From a pool of 13 films that contain vanadium, one candidate at a time is calculated with PBEsol in VASP, with the goal of finding a density of states near the Fermi level of 0.40 states/eV per atom to within 0.02 states/eV per atom. For each candidate, the mean nearest-neighbour distance is already available from earlier calculations and is reported below.

```
candidate       crystal structure                    film  mean nearest-neighbour distance (Å)
VPt2(001)                    Immm                   4.2 Å                                2.698
VWMo2(001)                      –  10 Å, V at the surface                                2.521
VSi2(0001)                      –  10 Å, V at the surface                                2.469
VWCN(11-20)                   R3m                   6.0 Å                                1.941
ZrVC2(11-20)                 R-3m                   4.7 Å                                2.066
Hf2VCN2(010)                 Imm2                   6.6 Å                                2.120
Ta2VC3(010)                  C2/c                   9.3 Å                                2.106
Ta3V2N5(10-10)                  –   8 Å, V at the surface                                2.029
VO2(001)                 P4_2/mnm                   4.2 Å                                1.800
VSiC2(11-20)                  R3m                   4.6 Å                                1.837
VNi2(110)                    Immm                   6.1 Å                                2.413
Ti2VC2N(110)                 I4mm                   6.3 Å                                2.038
VS(001)                      Pnma                   5.7 Å                                2.291
```

For films that contain vanadium, earlier data suggest that the density of states near the Fermi level is mostly higher where the mean nearest-neighbour distance is larger, which is used to direct the search.

We begin with Ta3V2N5(10-10), for which the density of states near the Fermi level is 0.60 states/eV per atom. The result is above the target, so VWCN(11-20), with a smaller mean nearest-neighbour distance of 1.941 Å, is calculated next and gives 0.51 states/eV per atom. A linear estimate based on the two latest results gives a mean nearest-neighbour distance of about 1.833 Å. The closest remaining crystal, VSiC2(11-20) (1.837 Å), yields 0.40 states/eV per atom. Agreement with 0.40 states/eV per atom is achieved within the tolerance, identifying this crystal as the one sought.